**A search among sheets that contain lead for a wanted value of electron affinity**

To find an electron affinity of 4.302 eV, within 0.080 eV, among 10 sheets that contain lead, I ran r2SCAN+rVV10 calculations in VASP for one candidate after another. The geometries used here come from an earlier relaxation with rev-vdW-DF2. Listed here is the band gap of each candidate, as obtained in earlier calculations.

```
candidate          form  band gap (eV)
SnPbO2     single layer           2.91
PbBi2Te4   single layer           1.32
Sn2PbO3        2 layers           1.65
PbBr2      single layer           3.24
PbO            3 layers           1.96
GePbO2         2 layers           2.28
PbBi2Se4       2 layers           0.71
PbSb2Te4   single layer           1.01
PbBrF          2 layers           3.20
PbC2O4         2 layers           3.23
```

The choice of the next candidate is guided by earlier results for sheets that contain lead, in which a larger band gap mostly coincided with a smaller electron affinity.

The calculation for PbBrF, the first candidate, gives 4.207 eV.

Since the result is below the target, I chose a crystal with a smaller band gap, namely GePbO2 (2.28 eV), which gave 2.473 eV.

Contrary to the expected trend, GePbO2 took the result further from the target. The band gap alone does not decide the outcome. Since the result is below the target, I chose a crystal with a smaller band gap, namely PbBi2Se4 (0.71 eV), which gave 5.072 eV.

A linear estimate from the last two results points to a band gap near 1.18 eV. The closest remaining candidate is PbBi2Te4, at 1.32 eV, which gives 4.322 eV.

This is the crystal in question, and the search ends after four runs.